We look for a Debye temperature of 355 K, within 10 K, among 12 crystals that contain aluminium. Each candidate is calculated in turn with MACE-MPA-0 in MACE. Earlier calculations give the following values of mean nearest-neighbour distance for the candidates.

```
candidate   structure  mean nearest-neighbour distance (Å)
Al2B3As5           C2                                 2.18
Al5As4P            Cm                                 2.44
Mg2Al3GaO8         Cm                                 1.92
ScAlGa2O6         R-3                                 1.94
Al3GaInN5         R3m                                 1.93
Ta3AlC4          C2/m                                 2.19
AlGa4InN6          Cm                                 1.95
AlIn3O6           R-3                                 2.05
AlGaIn4N6          Cm                                 2.02
Sr2AlO4        I4/mmm                                 2.12
NbAlO4         P2_1/c                                 1.91
Mg5Al3           Amm2                                 3.00
```

In previous results for crystals that contain aluminium, the Debye temperature is mostly lower when the mean nearest-neighbour distance is larger. That trend guides which candidate to try.

First calculated: Al3GaInN5, giving 640 K. Too high, so a larger mean nearest-neighbour distance is wanted next. Al5As4P, with 2.44 Å, gives 386 K. Since the value lies above the target, we take Mg5Al3, whose mean nearest-neighbour distance is larger at 3.00 Å. Its result is 356 K. So this crystal meets the target 355 K, and no further candidates need to be checked.